Target: energy of the first bright exciton of MoO3 (P2_1/m) equal to 2.995 eV, within 0.001 eV. The strain along [001] under uniaxial stress needed is found from HSE06+BSE calculations in VASP. Relaxation of the structures had been done with r2SCAN+rVV10 in advance. The available settings are limited to -1.5, -0.75, 0, +0.75 and +1.5 %.

Starting at 0 %, a value of 2.999 eV is found. Too high, but one run does not show which way to go. At −1.5 %, 3.400 eV is obtained.

The last step went the wrong way, so +0.75 %, on the other side, is tried next. It gives 2.993 eV. The target of 2.995 eV is bracketed by the results for 0 % and +0.75 %, and these settings are neighbours, but both results are outside the tolerance. The search therefore ends without a setting. The closest result is 2.993 eV, obtained with +0.75 %. A straight line between the two results gives about +0.50 %.

All runs described above are listed below in the order in which they were carried out.

| strain (%) | first bright exciton (eV) |
|---|---|
| 0 | 2.999 |
| −1.5 | 3.400 |
| 0.75 | 2.993 |